We want the strain along [100] under uniaxial stress that brings the mean nearest-neighbour distance of SiGe3O8 (P2) to 1.8010 Å, allowing 0.0006 Å either way. Calculations with rigid-ion Morse in LAMMPS 22 Jul 2025 settle this. The settings we can compute are limited to 0, +1.5, +3 and +4.5 %.

The first run, at 0 %, gives 1.8036 Å.

A first run at the outermost setting gave a value that was too high. The only way to go from there is toward the other end, so we tried +1.5 % next and got 1.8007 Å. This meets the target of 1.8010 Å within the tolerance, so no further runs are needed.